**The search for a given density among crystals that contain silicon**

The aim is to identify which of 13 crystals that contain silicon has a density of 2.5 g/cm³, to within 0.3 g/cm³. The density is calculated with r2SCAN in VASP, one candidate at a time.

The mean atomic mass of each candidate is already known and is listed in the following table.

\begin{tabular}{lr}
\hline
candidate & mean atomic mass (u) \\
\hline
Ag2HgSiTeSe2O (Cm) & 93.24 \\
Hf7VSi8 (Pmmm) & 95.32 \\
Co3IrSi8 (Cmmm) & 49.47 \\
Mg4HfSiO8 (C2/m) & 30.84 \\
Si10GeC (Cm) & 30.46 \\
HfTi3Si4 (P2\_1/m) & 54.30 \\
ZnCuAgSiS4 (I-4) & 49.14 \\
TiVSi2Ge2 (F222) & 50.04 \\
TiPtRu2Si4 (Pm) & 69.68 \\
BaAlSi (P-6m2) & 64.13 \\
Cu2HgSiTe4 (Ama2) & 108.27 \\
Si7Ge (P-43m) & 33.65 \\
Ni2Pd3PtSi3 (Amm2) & 79.55 \\
\hline
\end{tabular}

Earlier results for crystals that contain silicon show that those with a higher mean atomic mass mostly also have a higher density. This tendency guides the choice of candidates here. Starting with Ag2HgSiTeSe2O, the calculated density is 6.4 g/cm³. This value is too high, so a crystal with a lower mean atomic mass is considered next: ZnCuAgSiS4, whose mean atomic mass is 49.14 u. It gives 4.2 g/cm³. To lower the result, a candidate with a lower mean atomic mass is selected, namely Si10GeC (30.46 u). It yields 2.7 g/cm³. The result matches the target of 2.5 g/cm³ within the tolerance, so this crystal is identified as the one sought.